This search asks which of 14 crystals that contain selenium has a band gap of 1.423 eV, within 0.070 eV. We calculate the band gap with PBE in GPAW 26.7.0, one candidate at a time.

Earlier calculations give the formation energy of each candidate, listed below.

| candidate | formation energy (eV/atom) |
|---|---|
| Zn2GaCuSe4 (I-42m) | -0.60 |
| SnSe2O6 (Pa-3) | -1.03 |
| ZnCdSeS (Cm) | -0.69 |
| Zn2SeS (P2_1/m) | -0.51 |
| Pb3Te2Se (P-3m1) | -0.45 |
| BaTiSe3 (Amm2) | -1.43 |
| MgZn3Se2S2 (P3m1) | -0.88 |
| CaSe (rock salt) | -2.02 |
| Mg6Te2SeS3 (P31m) | -1.18 |
| CdPb2Te2Se (P3m1) | -0.34 |
| Ba4Se3S (Pm-3m) | -2.06 |
| Cd6SeS5 (P3m1) | -0.65 |
| K2ZrZnSe4 (F-43m) | -0.84 |
| Rb2K2SeS4 (Cmm2) | -0.69 |

Among crystals that contain selenium, a higher formation energy mostly goes with a smaller band gap, according to earlier results. The search uses this to pick candidates. We start with ZnCdSeS, whose band gap comes out as 0.986 eV. The result falls short of the target. We pick SnSe2O6, with a lower formation energy of -1.03 eV/atom, and obtain 2.672 eV. A linear estimate through the last two results gives a formation energy of about -0.78 eV/atom for the target. K2ZrZnSe4, at -0.84 eV/atom, comes closest among those left and yields 1.286 eV. From a straight line through the last two points, the target lies at a formation energy near -0.86 eV/atom. The nearest remaining crystal, MgZn3Se2S2 at -0.88 eV/atom, returns 1.453 eV. With this result inside the tolerance, the search is complete.